### Biaxial strain in the (0001) plane as a control on the Fermi velocity of ZrMoN2 (P-6m2)

The task: find the biaxial strain in the (0001) plane at which ZrMoN2 (P-6m2) has a Fermi velocity of 2.495 ×10⁵ m/s, within 0.010 ×10⁵ m/s. We calculate with PBEsol in FLEUR. Runs are available at 0, +0.5, +1 and +1.5 % and at no other setting, so the answer must be one of these.

We begin at 0 %, which gives 2.576 ×10⁵ m/s. Our first choice is the setting at one end of the range, and the result is too high. Only one side is left to search. We continue with +1 %, which gives 2.402 ×10⁵ m/s. The last two runs, joined by a straight line, put the target at about +0.47 %. We take +0.5 % as the nearest setting and find 2.496 ×10⁵ m/s. With this value inside the tolerance, the search is complete after three runs.

The following table gathers each of these runs in the sequence we performed them.

| strain (%) | mean Fermi velocity (×10⁵ m/s) |
|---|---|
| 0 | 2.576 |
| 1 | 2.402 |
| 0.5 | 2.496 |